Which strain along [001] under uniaxial stress brings the density of Sb2AsPO10 (C2) to 4.498 g/cm³ within 0.006 g/cm³? Runs with PBE in VASP 6.6.1 answer this. Calculations exist for -2.25, -1.5, -0.75 and 0 % and for no other settings.

A first calculation at 0 % returns 4.481 g/cm³.

The current value is too low, and stretching a crystal usually lowers its density. We therefore try -0.75 % and get 4.510 g/cm³. The search ends without a match. The target of 4.498 g/cm³ falls between the results for -0.75 % and 0 %, but both miss the tolerance. -0.75 % comes closest, at 4.510 g/cm³. Linear interpolation gives about -0.44 % for the target.